Question: at which pressure does the volume per atom of Si6Ge7Pb2C (P3m1) reach 21.556 Å³, within 0.020 Å³? Answered with PBEsol calculations in the unnamed plane-wave code. The available settings are 0, 0.5, 1 and 1.5 GPa, and no runs can be made at other values.

Run 1 at 0 GPa yields 21.848 Å³. The value so far is too high. Since pressure lowers the volume per atom, the next setting is 0.5 GPa, which gives 21.695 Å³. From a linear estimate, the target lies at about 0.95 GPa. Running the nearest setting, 1 GPa: 21.548 Å³. This is within the tolerance, so the search ends.